For SnSb2Te4 (R-3m), the question is which biaxial strain in the (0001) plane brings the density to 6.26 g/cm³, within 0.01 g/cm³. This is answered by calculations with rev-vdW-DF2 in VASP 6.6.1. Runs are limited to -1.6, -0.8, 0, +0.8 and +1.6 %, and no intermediate settings are available.

A first calculation is made at +0.8 % and gives 6.30 g/cm³.
Physically, stretching a crystal usually lowers its density. As the value so far is too high, the next run was made with +1.6 %, which yields 6.26 g/cm³.
With this, the target of 6.26 g/cm³ is met within the tolerance, and the search stops here.